**Which of the crystals of space group Pm that contain sulfur has the minimum optical phonon frequency I want?**

The question now is which of 13 crystals of space group Pm that contain sulfur has a minimum optical phonon frequency of 30 cm⁻¹, to within 1 cm⁻¹. I calculate the minimum optical phonon frequency with rVV10 in the unnamed code, one candidate at a time. From earlier calculations I already know the volume per atom of each candidate:

| candidate | volume per atom (Å³) |
|---|---|
| Au2C2SN2O | 18.1 |
| Ge7SnSe7S | 25.2 |
| ZrTiS6 | 20.3 |
| Sn4Te2SeS | 31.2 |
| Ge4TeSe2S | 25.8 |
| Pb4TeSeS2 | 30.9 |
| Cu2C2SN2O | 16.1 |
| HfTiS6 | 20.1 |
| ReMoSeS3 | 19.0 |
| Ge4Se3S | 24.4 |
| Ag2C2SN2O | 17.4 |
| HgSnS2 | 23.6 |
| Sn4TeSeS2 | 29.1 |

Among crystals of space group Pm that contain sulfur, a larger volume per atom has mostly gone with a lower minimum optical phonon frequency in earlier results, so I let that steer the search. To begin, I calculate ReMoSeS3 and obtain a minimum optical phonon frequency of 116 cm⁻¹. Too high, then. I move to Sn4Te2SeS, whose volume per atom is larger at 31.2 Å³, and get 22 cm⁻¹. A straight line through the last two results puts the target at a volume per atom of about 30.2 Å³. Of the crystals left, Pb4TeSeS2 comes nearest, at 30.9 Å³, and it gives 22 cm⁻¹. Since the value lies below the target, I choose a crystal with a smaller volume per atom. This is Sn4TeSeS2 (29.1 Å³), which gives 30 cm⁻¹. That meets the target 30 cm⁻¹ within the tolerance, so the search ends with this crystal.